Among 9 crystals that contain bismuth, one with an elastic constant C13 of 24.5 GPa, within 2.0 GPa, is to be found. Candidates are calculated one at a time with MACE-MPA-0 in MACE. The candidates and their volume per atom, taken from earlier calculations:

```
candidate  structure  volume per atom (Å³)
LuBi2ClO4     P4/mmm                  16.9
LiPt4Bi2P     P4/mmm                  24.9
LaBi2ClO4     P4/mmm                  18.5
NaLaBi        I4/mmm                  36.0
YBi2ClO4      P4/mmm                  17.4
AlFeBi2O6     P4/mmm                  11.5
AlRuBi2O6        R-3                  12.1
CaBiAsO6        P312                  13.6
TiAlBi2O6     P4/mmm                  11.8
```

Earlier results for crystals that contain bismuth show that those with a larger volume per atom mostly have a lower elastic constant C13. This was used to guide the choice. LuBi2ClO4 is calculated first. Its elastic constant C13 comes out as 31.4 GPa. Since the last value exceeds the target, a candidate with a larger volume per atom is chosen. LaBi2ClO4 (18.5 Å³) gives 28.2 GPa. The result is too high, so a crystal with a larger volume per atom is taken next: LiPt4Bi2P, with 24.9 Å³. It gives 24.0 GPa. This crystal is the one sought, and the search ends.